At which thickness of a film with (001) faces does the surface energy of Ti2N (I4_1/amd) reach 2.354 J/m², give or take 0.003 J/m²? Calculations with LDA in CP2K can answer that. The possible settings are 4.4, 6.5, 8.7 and 10.9 Å. Runs at other values are not an option.

A first calculation at 10.9 Å yields 2.372 J/m². The opening run sat at one end of the range of settings, and its value was too high. With only one direction left to explore, we move to 6.5 Å, which produces 2.354 J/m². This meets the target of 2.354 J/m² within the tolerance, so no further runs are needed. In all, the search took two runs.